Finding the pressure at which La2WS6 (R-3) reaches a target density

We want the pressure at which La2WS6 (R-3) has a density of 5.805 g/cm³, give or take 0.020 g/cm³. To find it we run PBE calculations with VASP. We're limited here, because the only settings available for a run are 0, 1.5, 3 and 4.5 GPa.

We start at 0 GPa, which gives 5.393 g/cm³.

What we have so far is too low. Physics helps here: pressure raises the density. Following that, the next setting is 3 GPa, and it gives 5.674 g/cm³.

A straight line through the last two runs reaches the target at about 4.4 GPa. The nearest setting we can use is 4.5 GPa, and it gives 5.798 g/cm³.

So we have hit the target of 5.805 g/cm³ within the tolerance, and it took three runs in total.

Putting it all in one place, the table shows the runs from above in the same order as they were carried out.

```
pressure (GPa)  density (g/cm³)
0                         5.393
3                         5.674
4.5                       5.798
```